**A search among point defects in crystals that contain niobium for a prescribed change in volume per atom**

Calculations with PET-OMat-S+D3(BJ), performed in UPET for one candidate at a time, are used to find which of 10 point defects in crystals that contain niobium has a change in volume per atom of 0.6 % to within 0.1 %.

The distance to the site's neighbours of each candidate is known from earlier calculations and is listed below.

```json
[
  {"candidate": "NbBr4", "crystal structure": "C2/m", "defect": "12.5% Te", "mean distance to neighbours (Å)": 2.6876},
  {"candidate": "GdNbO4", "crystal structure": "C2/c", "defect": "12.5% N", "mean distance to neighbours (Å)": 1.9874},
  {"candidate": "K2TaNbO6", "crystal structure": "Pm", "defect": "Ti-doped, cell of 40 atoms", "mean distance to neighbours (Å)": 2.0200},
  {"candidate": "NbVO5", "crystal structure": "Cm", "defect": "Ta-doped, cell of 28 atoms", "mean distance to neighbours (Å)": 1.9186},
  {"candidate": "K2NbBiO6", "crystal structure": "Fm-3m", "defect": "Mo-doped, cell of 40 atoms", "mean distance to neighbours (Å)": 1.9712},
  {"candidate": "KLiNb2O6", "crystal structure": "C2", "defect": "Ti-doped, cell of 30 atoms", "mean distance to neighbours (Å)": 1.9607},
  {"candidate": "NbFeSb", "crystal structure": "half-Heusler", "defect": "25% Zr", "mean distance to neighbours (Å)": 2.6228},
  {"candidate": "Li2TaNbO6", "crystal structure": "R-3", "defect": "Ti-doped, cell of 40 atoms", "mean distance to neighbours (Å)": 1.9762},
  {"candidate": "NbZn2BiN4", "crystal structure": "Pm", "defect": "Pb-doped, −0.75% biaxial strain in the (010) plane, cell of 32 atoms", "mean distance to neighbours (Å)": 2.4666},
  {"candidate": "Nb3VC2", "crystal structure": "P3m1", "defect": "12.5% N", "mean distance to neighbours (Å)": 2.1741}
]
```

Since earlier results for point defects in crystals that contain niobium show a larger change in volume per atom mostly where the distance to the site's neighbours is larger, the candidates are chosen with this in view. Starting with Ti-doped KLiNb2O6, one obtains a change in volume per atom of -3.7 %. The value is below the target. A larger distance to the site's neighbours is therefore sought, and NbBr4 with 12.5% Te (2.6876 Å) is calculated next, giving 0.6 %. The search among the crystals is therefore complete, with this crystal meeting the target of 0.6 %.